This section follows a search for the share of As replaced by Sb that brings the mean nearest-neighbour distance of GaAs (zinc blende) to 2.594 Å, with a tolerance of 0.010 Å, based on PBE runs in the unnamed plane-wave code. Runs are available at 0, 25, 50, 75 and 100 % and at no other settings, which means the setting in question can only be one of these.

The initial run is made at 50 % and gives 2.564 Å.

As the result is too low and the direction of change is not yet known, the next run is placed at 0 %, which yields 2.488 Å.

A linear estimate from the last two results places the target near 70 %. The closest setting available is 75 %, where the value is 2.596 Å.

That is close enough to 2.594 Å to fall within the tolerance, and no further runs were needed.